# PtSn (NiAs type): finding the right thickness of a film with (10-10) faces for a target mean nearest-neighbour distance

This search looks for the thickness of a film with (10-10) faces that brings the mean nearest-neighbour distance of PtSn (NiAs type) to 2.6971 Å (tolerance 0.0020 Å). Calculations use PET-OMat-S in UPET. The available settings are limited to 3.6, 7.1, 10.7 and 14.3 Å, and the answer must be sought among these.

The first run, at 14.3 Å, gives 2.7423 Å. Since the first run already used an extreme setting and its value was too high, the search can only move one way. 7.1 Å is next and gives 2.7269 Å. Still not there, though the direction is right. At 3.6 Å we get 2.6962 Å. That matches 2.6971 Å within the tolerance. Search finished.

All runs so far, in the order we ran them:

| thickness (Å) | mean nearest-neighbour distance (Å) |
|---|---|
| 14.3 | 2.7423 |
| 7.1 | 2.7269 |
| 3.6 | 2.6962 |